Finding the biaxial strain in the (001) plane at which Na2S (antifluorite) reaches a given band gap

To find the biaxial strain in the (001) plane that gives Na2S (antifluorite) a band gap of 2.620 eV within 0.007 eV, I ran PBE+D3(BJ) calculations in GPAW. The setup allows runs at -0.5, 0, +0.5 and +1 % and at no other settings.

Starting at 0 % gives 2.667 eV. Too high. One point does not tell which way to move, so the next run is at +1 % and gives 2.601 eV.

Drawing a straight line through the last two results puts the target near +0.71 %. I ran the nearest setting, +0.5 %, and got 2.634 eV. No setting reaches the target of 2.620 eV within the tolerance. The target lies between the results for +0.5 % and +1 %, which are neighbouring settings, but neither result is close enough. The closest is +0.5 %, at 2.634 eV. A straight line between the two results reaches 2.620 eV at about +0.71 %.

For reference, the full list of runs, oldest first:

```
strain (%)	band gap (eV)
0	2.667
1	2.601
0.5	2.634
```